## Finding the shear strain ε_xy that gives BAs (zinc blende) a target minimum direct gap

I want the shear strain ε_xy at which the minimum direct gap of BAs (zinc blende) reaches 2.80 eV, within 0.02 eV. I calculate it with LDA in the unnamed code. My choice is limited to 0, +0.29, +0.57, +0.86, +1.14, +1.43, +1.71 and +2 %.

First run, at +0.29 %: 3.22 eV. Too high, direction unknown. I try +1.43 % and get 2.94 eV. The last two points, joined by a straight line, put the target near +2.00 %. Closest available: +2 %. It gives 2.81 eV. This is close enough to 2.80 eV. The search ends after three runs.